Search over biaxial strain in the (0001) plane for a specified density of AlGa4As3N2 (R3m)

This memo sets out a search for the biaxial strain in the (0001) plane giving AlGa4As3N2 (R3m) a density of 5.18 g/cm³ within 0.01 g/cm³, using PET-MAD-S 1.6 calculations in UPET. Calculations can only be run at the following settings: -1, 0, +1 and +2 %.

Starting at −1 %, the value obtained is 5.34 g/cm³. Because stretching a crystal usually lowers its density, a value that is too high points towards 0 %. That setting is run next and yields 5.26 g/cm³. On a linear estimate the target lies at roughly +1.0 %, so the next run was at +1 %. It gives 5.18 g/cm³. That is close enough to the target, and the search stops at this point.

A complete record of the runs, in order of execution, is given in the table below.

```
strain (%)  density (g/cm³)
−1                     5.34
0                      5.26
1                      5.18
```